Selecting from films that contain manganese by surface energy

Goal: among 13 films that contain manganese, a crystal with a surface energy of 1.8 J/m² (within 0.1 J/m²). Each candidate was run singly with MACE-MPA-0 in MACE. The table below records the mean nearest-neighbour distance of the candidates, taken from earlier calculations.

| candidate | crystal structure | film | mean nearest-neighbour distance (Å) |
|---|---|---|---|
| Mn2Co2SiGe(11-20) | P-6m2 | 6.0 Å | 2.3970 |
| MnNiTe2(10-10) | P-3m1 | 3.5 Å | 2.6901 |
| VMnB8(110) | P2/m | 7.4 Å | 1.7836 |
| TiMnSbAs(11-20) | P3m1 | 7.5 Å | 2.5663 |
| KMnP(100) | P4/nmm | 5.7 Å | 2.5987 |
| Na2MnCl4(010) | Pbam | 12.0 Å | 2.5875 |
| ZrMnInAu(110) | P4mm | 7.4 Å | 2.8213 |
| LaMnSi(100) | P4/nmm | 10.0 Å | 2.5096 |
| MnGe(001) | P2_13 | 9.4 Å | 2.4609 |
| Mn3Sn(0001) | P6_3/mmc | 6.4 Å | 2.6705 |
| BaMnO3(11-20) | P6_3/mmc | 5.8 Å | 2.0722 |
| MnFeNi2(100) | I-4m2 | 7.1 Å | 2.4576 |
| Li2MnCoAs2(001) | P-4m2 | 12.5 Å | 2.5204 |

The next candidate was chosen using earlier results for films that contain manganese, in which a larger mean nearest-neighbour distance mostly came with a lower surface energy.

Run 1 was on ZrMnInAu(110). The surface energy came to 1.0 J/m². Too low, so a crystal with a smaller mean nearest-neighbour distance was taken next: LaMnSi(100) (mean nearest-neighbour distance 2.5096 Å). It gave 1.0 J/m². Result too low. Moved to a smaller mean nearest-neighbour distance with Mn2Co2SiGe(11-20) (2.3970 Å): 1.8 J/m². That matched the target of 1.8 J/m² within the tolerance, and the search among crystals stopped here.